We determine the biaxial strain in the (100) plane at which the volume per atom of CrAs (Pnma) reaches 15.09 Å³ within 0.02 Å³, using PET-OMat-S calculations in UPET. The accessible settings are limited to -2.4, -1.6, -0.8 and 0 %.

At 0 %, the initial calculation yields 15.24 Å³. At this stage the result is too high. It is known that stretching a crystal usually gives it more volume. The search therefore moves to −1.6 %, which yields 14.94 Å³. The linear estimate from the last two runs is about −0.80 %. At −0.8 %, nearest to it, the result is 15.09 Å³. Agreement with the target of 15.09 Å³ is within the tolerance, which concludes the search after three runs.